CaO (rock salt): setting the pressure through the choice of biaxial strain in the plane normal to [111]

To find the biaxial strain in the plane normal to [111] at which CaO (rock salt) has a pressure of 0.7 GPa (within 0.2 GPa), I ran a series of PBE calculations in the unnamed code. Runs are possible at -2.5, -2.08, -1.67, -1.25, -0.83, -0.42, +0.42, +0.83, +1.25, +1.67, +2.08 and +2.5 % and at no other settings.

At +1.67 %, the calculation gives −2.4 GPa.

Because stretching a crystal lowers the pressure in it, and the current value is too low, the appropriate next step is −0.42 %. The run there gives 0.7 GPa. This agrees with 0.7 GPa within the tolerance, so no further runs are needed.